We seek the pressure at which the lattice parameter a of Ge5Te4S (I4/mmm) reaches 4.153 Å within 0.005 Å, using calculations with PET-OMat-S in UPET. Computations were restricted to 0, 1, 2 and 4 GPa.

At 2 GPa, the first run yields 4.129 Å. 0 GPa is chosen next because the value is too low and pressure usually shortens the lattice parameters. It gives 4.184 Å. A linear estimate from the last two runs puts the target at about 1.1 GPa. The nearest setting available is 1 GPa, which gives 4.155 Å. The target of 4.153 Å is thus met within tolerance, after three runs.